Control of density in Al3CuAg (P3m1) by biaxial strain in the (0001) plane

At which biaxial strain in the (0001) plane does the density of Al3CuAg (P3m1) come to 5.29 g/cm³, within 0.01 g/cm³? Calculations with PBEsol, performed in VASP, are used to answer this. Calculations are available only at the following settings: -2.4, -1.6, -0.8 and 0 %.

At −2.4 %, the initial run gives 5.39 g/cm³. At this stage the result is too high. It is known that stretching a crystal usually lowers its density. The search therefore moves to −1.6 %, where the value is 5.34 g/cm³.

The linear estimate based on the last two runs is approximately −0.80 %. The closest setting that can be used is −0.8 %, and it yields 5.29 g/cm³. This meets the tolerance, and the search is complete after three runs.